# Ba2LaRuO6 (P-1): pressure needed for a given volume per atom

For Ba2LaRuO6 (P-1), the question is which pressure gives a volume per atom of 14.9 Å³ within 0.1 Å³. Each run is an r2SCAN calculation in VASP 6.6.1. The answer is limited to the computed settings, which are 0, 4, 8 and 16 GPa.

The search begins at 0 GPa with a result of 15.7 Å³. The current result is too high, and pressure lowers the volume per atom. The search therefore moves to 8 GPa. This gives 14.9 Å³. This satisfies the tolerance. No more settings are tried.